Formation energy among crystals that contain bismuth

Out of 12 crystals that contain bismuth, which one has a formation energy of -2.9177 eV/atom (within 0.1000 eV/atom)? To find out, we calculated the formation energy for the candidates one after the other, using WC in SIESTA.

We start from the mean nearest-neighbour distances of the candidates, which were calculated before:

```
candidate   structure  mean nearest-neighbour distance (Å)
BiSbSe3            C2                                 2.77
InAu4Bi            R3                                 2.88
InNi4Bi         F-43m                                 2.61
BaInBi       P6_3/mmc                                 3.31
CsRbBi2F8        P2/m                                 2.40
Cd2Ag3BiO6       C2/m                                 2.11
K2ZnCdBi2       P-6m2                                 3.11
Cs2AuBiBr6     P4/mmm                                 3.00
La2TiBiO6      P4/mmm                                 2.17
Cs4NiPdBi4       C2/m                                 3.01
Na2SnBi5       I4/mmm                                 3.45
Sc2AlBiO6          R3                                 2.02
```

To pick candidates, we used a trend from earlier results for crystals that contain bismuth. There, a larger mean nearest-neighbour distance mostly comes with a higher formation energy.

The first candidate is InAu4Bi, and its formation energy comes out as -0.0444 eV/atom. The result is too high. Sc2AlBiO6, with a mean nearest-neighbour distance of 2.02 Å, is a candidate with a smaller mean nearest-neighbour distance, and it gives -2.9493 eV/atom. This matches -2.9177 eV/atom within the tolerance, so the search is over.